Finding the biaxial strain in the (0001) plane that gives Al4Ga2Sb4AsP (P3m1) a chosen band gap

The question is which biaxial strain in the (0001) plane brings the band gap of Al4Ga2Sb4AsP (P3m1) to 1.398 eV, within 0.006 eV. Calculations with PBE0@PBE in GPAW 26.7.0 answer it. These calculations start from structures relaxed with PBE. The available settings are -2.4, -1.6, -0.8 and 0 %. No others can be run.

The first run, at 0 %, gives 1.315 eV. The first setting lay at the edge of the range. The resulting value was too low. The search could only continue in one direction. It continued with -0.8 %. The value there is 1.362 eV. Fitting a straight line to the last two points puts the target at about -1.41 %. The run at -1.6 %, the nearest option, gives 1.399 eV. This is close enough to 1.398 eV. The search is complete.